Debye temperature of InP (zinc blende) as a function of share of P replaced by Sb

For InP (zinc blende), the share of P replaced by Sb is to be found at which the Debye temperature equals 279.12 K to within 5.00 K. The question is answered by calculations with MACE-MPA-0, using MACE. No settings other than 0, 25, 50, 75 and 100 % were considered in the calculations.

The search is started at 100 %, where 177.74 K is obtained. The extreme setting used first gave too low a value. Consequently, only the settings on one side were left to be tried, and the run with 75 % followed, yielding 190.06 K. The last step was in the right direction but insufficient, so the search is continued at 25 %, where 238.11 K is obtained. The direction of the last step was correct, but the step was too small. A run at 0 %, further in the same direction, gives 279.83 K. The target 279.12 K is thereby reached within the tolerance, and no further runs were made.

For reference, all runs are collected below in the order in which they were performed.

| share replaced (%) | elastic Debye temperature (K) |
|---|---|
| 100 | 177.74 |
| 75 | 190.06 |
| 25 | 238.11 |
| 0 | 279.83 |